**Maximum zone-centre phonon frequency without LO shift among crystals of space group P2_1/c**

Using PET-OMat-S in UPET, we calculate the maximum zone-centre phonon frequency without LO shift of 13 crystals of space group P2_1/c one by one until we find a maximum zone-centre phonon frequency without LO shift of 221 cm⁻¹ within 30 cm⁻¹.

Previous calculations have already given the bulk modulus of all candidates, summarised below.

| candidate | bulk modulus (GPa) |
|---|---|
| K2SnI6 | 6.0 |
| CdNiSb4 | 64.2 |
| CoAuTe4 | 63.6 |
| SrGa2As2 | 39.8 |
| SrVAs2 | 36.9 |
| ZnCuS4 | 70.3 |
| TaFeO4 | 192.2 |
| TaIrO4 | 236.5 |
| ZrO2 | 191.4 |
| YNbO4 | 167.6 |
| VWO4 | 205.3 |
| Rb2SrPbBr6 | 16.0 |
| CoAgAs4 | 94.1 |

In earlier work on crystals of space group P2_1/c, crystals with a higher bulk modulus mostly had a higher maximum zone-centre phonon frequency without LO shift. We rely on this trend, within crystals of space group P2_1/c, to pick the next candidate.

Starting with ZrO2, we find a maximum zone-centre phonon frequency without LO shift of 719 cm⁻¹. The value exceeds the target. Next is CoAuTe4, with a lower bulk modulus, namely 63.6 GPa. The calculation gives 192 cm⁻¹. So this is the crystal we were looking for.